Among 10 crystals with the zinc-blende structure, we look for one with an effective electron mass of 0.169 mₑ within 0.010 mₑ. PBE calculations in FLEUR handle one candidate after the other. The calculations start from structures already relaxed with r2SCAN.

Earlier calculations give the band gap of each candidate, listed below.

| candidate | band gap (eV) |
|---|---|
| GaN | 1.77 |
| AlAs | 1.46 |
| BAs | 1.19 |
| CuI | 1.18 |
| BeTe | 2.02 |
| AlP | 1.60 |
| ZnTe | 1.23 |
| GaAs | 0.48 |
| AgI | 1.34 |
| CdTe | 0.66 |

In earlier results, crystals with the zinc-blende structure whose band gap is larger mostly show an effective electron mass that is larger. The choice of candidates relies on this.

CuI comes first and gives an effective electron mass of 0.151 mₑ. That is too low, so the next candidate has a larger band gap: ZnTe, at 1.23 eV. It gives 0.085 mₑ. The result for ZnTe moves away from the target, against the rule of thumb, so the band gap is not all that counts. To raise the value, the next candidate is AlP, with a larger band gap of 1.60 eV. It gives 0.325 mₑ. A linear estimate from the last two results places the target near a band gap of 1.36 eV. The closest remaining candidate is AgI, at 1.34 eV, which yields 0.174 mₑ. This meets the target: AgI gives 0.174 mₑ.